The search covers 12 crystals that contain phosphorus. The goal is a shear modulus of 101.5 GPa, within 2.0 GPa. Each candidate is calculated in turn with PET-OMAD-S in UPET.

Earlier calculations provide the volume per atom of every candidate. The table shows them.

| candidate | structure | volume per atom (Å³) |
|---|---|---|
| B6SbP2N3 | P31m | 9.6 |
| SrCaPd4P4 | Cmmm | 16.7 |
| Ga4Cu2P2Se3S | C2 | 20.4 |
| La4P3Te | Pm-3m | 28.5 |
| Al5B2P7 | R3m | 17.9 |
| AlIn3Sb3P | Pmm2 | 30.7 |
| Al6SbAs3P2 | Cm | 22.9 |
| Zr3PC | R3c | 17.4 |
| Mg2ZnAsP | P3m1 | 18.9 |
| Al2Ga3InP6 | Cm | 21.1 |
| ZnSnAsP | R3m | 23.6 |
| GaIn4Sb3AsP | Cm | 30.0 |

For crystals that contain phosphorus, earlier results link volume per atom and shear modulus. A larger volume per atom usually comes with a lower shear modulus. The next candidate is chosen on this basis.

The first calculation, for ZnSnAsP, gives 28.0 GPa. That is too low. The next candidate has a smaller volume per atom. It is SrCaPd4P4, at 16.7 Å³, and it gives 52.6 GPa. The result is below the target, so a crystal with a smaller volume per atom comes next. This is B6SbP2N3, with 9.6 Å³. Its result is 101.2 GPa. This meets the target. B6SbP2N3 has 101.2 GPa, against 101.5 GPa.